Among 11 crystals that contain calcium, a crystal with a minimum direct gap of 1.230 eV, within 0.200 eV, is sought. The candidates are calculated individually with PBE+D3(BJ) in Quantum ESPRESSO 7.5. The crystal structures had been relaxed beforehand with PBEsol. For all candidates, the mean atomic mass is available in advance, as follows.

```
candidate  structure  mean atomic mass (u)
Ca6AsPN2      P4/mmm                  37.4
Ca2SbBr        P-6m2                  70.5
Ca6SbPN2      P4/mmm                  42.1
CaF2        fluorite                  26.0
Ca3SbP          Pmm2                  54.6
SrCa3O4         R-3m                  34.0
CaLi2GeO4      I-42m                  23.8
CaMg2Sb2       P-3m1                  66.4
Ca3AsP          Pmm2                  45.2
CaZn5O6           R3                  38.6
BaCa2S3        P-3m1                  52.3
```

Among crystals that contain calcium, a higher mean atomic mass has in earlier results mostly gone together with a smaller minimum direct gap. The search makes use of this tendency. The first candidate is CaLi2GeO4, with a minimum direct gap of 4.501 eV. Since the value exceeds the target, the next candidate has a higher mean atomic mass. This is Ca3AsP (45.2 u), which yields 1.449 eV. Being too high, the last result points to a higher mean atomic mass. BaCa2S3, with 52.3 u, is calculated next and gives 2.554 eV. BaCa2S3 does not follow the expected trend: its result lies further from the target. This shows that mean atomic mass is not all that counts. The search continues. Being too high, the last result points to a higher mean atomic mass. CaMg2Sb2, with 66.4 u, is calculated next and gives 1.393 eV. This candidate satisfies the target within the tolerance, which completes the search after four runs.